Runs with PBE+D3(BJ)-ATM in the unnamed plane-wave code determine at which pressure the minimum optical phonon frequency of Y2InN3 (P-3m1) equals 110.60 cm⁻¹, within 1.00 cm⁻¹. The available runs cover 0, 5, 10 and 15 GPa and no other settings.

Starting at 15 GPa, the calculation gives 117.70 cm⁻¹.

Because the first run already sits at an extreme setting and its value is too high, the search can only move in one direction. The next run takes 10 GPa and yields 110.90 cm⁻¹. That is within the tolerance, which ends the search after two runs.